The aim is to find, among 13 crystals of space group R3m that contain oxygen, a crystal whose band gap is 5.05 eV to within 0.10 eV. Each candidate is calculated in turn with r2SCAN+rVV10 using the unnamed code.

From earlier calculations, the mean nearest-neighbour distance of each candidate is already known:

```
candidate   mean nearest-neighbour distance (Å)
Sc2O3                                     2.047
ScAlSb2O6                                 1.952
Al2O3                                     1.862
ZnCdO2                                    2.030
InGaZnO4                                  1.976
ScZnInO4                                  2.024
AlSbO3                                    1.888
ZrTiPb2O6                                 2.055
ZrTiSnPbO6                                2.029
Mg3AlGaO6                                 1.932
WO2                                       2.033
MgZnO2                                    1.964
ZrTiSn2O6                                 1.997
```

Earlier results for crystals of space group R3m that contain oxygen show that those with a larger mean nearest-neighbour distance mostly have a smaller band gap, which helps guide the choice of the next candidate.

First up is ZrTiSnPbO6, with a result of 2.29 eV. The value falls short, so the next choice is AlSbO3, whose mean nearest-neighbour distance of 1.888 Å is smaller. Its result is 3.53 eV. As the result lies below the target, the search continues with Al2O3, where the mean nearest-neighbour distance is smaller at 1.862 Å, and obtains 5.06 eV. This crystal fits the requirement, so no further candidates need to be checked.